Sought among 15 crystals of space group P4/nmm: a maximum atomic spin moment of 1.85 μB, within 0.10 μB. Candidates are calculated one at a time with PBEsol in GPAW.

Known mean nearest-neighbour distances of the candidates, taken from earlier calculations, are listed below.

```json
[
  {"candidate": "FeNi", "mean nearest-neighbour distance (Å)": 2.4526},
  {"candidate": "CaMnAsF", "mean nearest-neighbour distance (Å)": 2.3898},
  {"candidate": "MnPbAsF", "mean nearest-neighbour distance (Å)": 2.4905},
  {"candidate": "BaMnAsF", "mean nearest-neighbour distance (Å)": 2.5499},
  {"candidate": "MnAlSn", "mean nearest-neighbour distance (Å)": 2.6191},
  {"candidate": "CoRu", "mean nearest-neighbour distance (Å)": 2.4978},
  {"candidate": "AlCo", "mean nearest-neighbour distance (Å)": 2.4003},
  {"candidate": "NaMnAs", "mean nearest-neighbour distance (Å)": 2.6640},
  {"candidate": "KMnBi", "mean nearest-neighbour distance (Å)": 3.0285},
  {"candidate": "YMnSi", "mean nearest-neighbour distance (Å)": 2.5671},
  {"candidate": "CeRuPO", "mean nearest-neighbour distance (Å)": 2.3159},
  {"candidate": "CeFePO", "mean nearest-neighbour distance (Å)": 2.2474},
  {"candidate": "MnFe", "mean nearest-neighbour distance (Å)": 2.3935},
  {"candidate": "LaCoAsO", "mean nearest-neighbour distance (Å)": 2.3335},
  {"candidate": "LaCrAsO", "mean nearest-neighbour distance (Å)": 2.3908}
]
```

Among crystals of space group P4/nmm, those with a larger mean nearest-neighbour distance have mostly had a larger maximum atomic spin moment in earlier results, which guides the search. Starting with CeFePO: maximum atomic spin moment 0.17 μB. Since the target is undershot, the next candidate is CoRu, whose mean nearest-neighbour distance is larger at 2.4978 Å, and it returns 1.29 μB. Linear estimate: mean nearest-neighbour distance of about 2.6230 Å. Closest remaining candidate MnAlSn (2.6191 Å) gives 1.91 μB. Close enough to 1.85 μB, so this is the crystal sought.